Using CP2K and PBEsol, the effective electron mass of 15 crystals that contain tantalum is calculated one candidate at a time until a value of 2.41 mₑ within 0.08 mₑ is found. The geometries used here were obtained from an earlier relaxation with PBE. The band gap of each candidate is known from earlier calculations and is listed below.

| candidate | structure | band gap (eV) |
|---|---|---|
| Ba2TaBiO6 | Fm-3m | 2.61 |
| YTaNbAlO8 | P2 | 3.39 |
| Na3TaH6O7 | R3 | 4.12 |
| Ta3SbO10 | Pm | 0.83 |
| LuYTa2O8 | P2 | 4.06 |
| LaLuTa2O8 | P2 | 3.99 |
| Sc3TaO7 | Cmmm | 2.70 |
| Ca2TaAlO6 | P4/mmm | 1.68 |
| Y2TaNbO8 | P-4m2 | 1.76 |
| TaAl3O7 | Cmmm | 1.26 |
| Sc3TaO7 | C222_1 | 3.41 |
| Sr2TaAlO6 | P4/mmm | 1.08 |
| LaYTa2O8 | P2 | 3.91 |
| Ba2TaAlO6 | P4/mmm | 0.90 |
| TaNbAl2O8 | P2 | 3.28 |

Among crystals that contain tantalum, a larger band gap has mostly gone with a larger effective electron mass in earlier results. The choice of candidate is guided by this.

The effective electron mass of Ta3SbO10, taken first, comes out as 0.63 mₑ. As the last value lies below the target, TaNbAl2O8, with a larger band gap of 3.28 eV, follows. It yields 2.41 mₑ. The target of 2.41 mₑ is met, so this is the crystal that was looked for.